Task: among 10 crystals of space group P-3m1, locate one whose minimum direct gap lies within 0.100 eV of 1.049 eV. Each candidate gets its own HSE06@PBE calculation in GPAW 26.7.0. Before these calculations, another method, r2SCAN, relaxes the crystal structures.

The table below gives the mean atomic mass, known in advance, for each candidate.

| candidate | mean atomic mass (u) |
|---|---|
| SrZn2As2 | 74 |
| KAgBr2 | 77 |
| CsAgCl2 | 78 |
| KAgF2 | 46 |
| Pb3Te2Se | 159 |
| Ba2NF | 77 |
| LaLuAl2O6 | 46 |
| KAgCl2 | 54 |
| KAgI2 | 100 |
| BaCd2As2 | 102 |

The choice follows a trend from earlier results: in crystals of space group P-3m1, the mean atomic mass and minimum direct gap mostly move in opposite directions, so a higher mean atomic mass points to a smaller minimum direct gap.

1. LaLuAl2O6 goes first, with a minimum direct gap of 5.499 eV.
2. Since the value is too high, we try Pb3Te2Se, which has a higher mean atomic mass (159 u). Result: 0.966 eV.

That matches 1.049 eV, and the search ends with this crystal after two runs.